Search among crystals of space group P-1 for a crystal with a given formation energy

The aim is to find, among 10 crystals of space group P-1, a crystal whose formation energy is within 0.0900 eV/atom of −2.6208 eV/atom. Each candidate is calculated in turn with r2SCAN+rVV10 in VASP. The known mean atomic mass of the candidates is as follows:

\begin{tabular}{lr}
\hline
candidate & mean atomic mass (u) \\
\hline
MoTe4Br & 114.38 \\
Ge4Se3S & 69.94 \\
Sn5PbO8 & 66.34 \\
NiSb2F12 & 35.35 \\
GePb5O8 & 88.33 \\
MnSb2F12 & 35.10 \\
H2SeC6S2I2 & 36.23 \\
SiPb5O8 & 85.15 \\
CrSb2F12 & 34.90 \\
SnPb5O8 & 91.62 \\
\hline
\end{tabular}

Since earlier results for crystals of space group P-1 show that a higher mean atomic mass mostly goes with a higher formation energy, the choice follows this trend.

1. The first candidate, SnPb5O8, gives −1.3728 eV/atom.
2. Being too high, the result calls for a lower mean atomic mass. Sn5PbO8, with 66.34 u, gives −1.4849 eV/atom.
3. This is too high, so a crystal with a lower mean atomic mass follows: CrSb2F12 (34.90 u), which gives −2.5740 eV/atom.

The search therefore ends here, with this crystal as the one sought.